The density of TaNbV2O10 (Pm) is to be brought to 3.829 g/cm³, within 0.006 g/cm³, by choosing the biaxial strain in the (100) plane. PET-OMat-S calculations in UPET are used. The possible settings are -0.5, 0, +0.5 and +1 %. Values between them were not calculated.

The search starts at −0.5 %. This gives 3.869 g/cm³. The last result was too high. In general, stretching a crystal usually lowers its density. This led to +0.5 % as the next setting, with a result of 3.791 g/cm³. The last two runs define a straight line. It meets the target at about +0.01 %. The next run is at 0 %, the nearest setting. The result is 3.832 g/cm³. The result lies within the tolerance. No further runs were needed.